The aim is to find, among 9 crystals that contain cadmium, one with an elastic constant C33 of 85.71 GPa, to within 1.00 GPa. The elastic constant C33 is calculated with PET-OMat-S in UPET, one candidate at a time. Below is the mean nearest-neighbour distance of each candidate, taken from earlier calculations.

\begin{tabular}{lr}
\hline
candidate & mean nearest-neighbour distance (Å) \\
\hline
Zn5Cd2Te6S (R3m) & 2.65 \\
K3Cd2Cl7 (I4/mmm) & 2.78 \\
Zn4CdSe3S2 (R3m) & 2.43 \\
CdS (wurtzite) & 2.57 \\
Cd3HgTe3S (P3m1) & 2.76 \\
Cd4Se3S (P3m1) & 2.64 \\
Cd8TeSe4S3 (R3m) & 2.63 \\
MgZn3Cd3Se7 (R3m) & 2.55 \\
Mg3Zn2CdSe6 (P3m1) & 2.55 \\
\hline
\end{tabular}

Earlier results for crystals that contain cadmium show that those with a larger mean nearest-neighbour distance mostly have a lower elastic constant C33, which guides the choice.

The search starts with Cd8TeSe4S3, which gives 73.61 GPa. As the value is below the target, MgZn3Cd3Se7 is chosen next for its smaller mean nearest-neighbour distance of 2.55 Å. It yields 89.11 GPa. A linear estimate from the last two results places the target near a mean nearest-neighbour distance of 2.57 Å. The closest remaining candidate is CdS, at 2.57 Å, which gives 85.89 GPa. Close enough to 85.71 GPa, so this crystal is the one looked for.